At which strain along [001] under uniaxial stress does the minimum direct gap of Nb2O5 (Cmmm) reach 2.608 eV, within 0.009 eV? We answer this with r2SCAN calculations in the unnamed plane-wave code. The available settings are -1, 0, +1 and +2 %. No other settings can be run.

We start at 0 %. The result is 2.684 eV. Above target. With only one run the direction is unclear, so we test −1 %, which gives 2.687 eV. Wrong direction. We switch to the other side, at +1 %, and obtain 2.603 eV. That matches 2.608 eV within the tolerance, and the search is done. Exactly 2.608 eV would need about +0.94 %, by interpolation between runs.

All runs described above are listed here in order.

\begin{tabular}{lr}
\hline
strain (\%) & minimum direct gap (eV) \\
\hline
0 & 2.684 \\
-1 & 2.687 \\
1 & 2.603 \\
\hline
\end{tabular}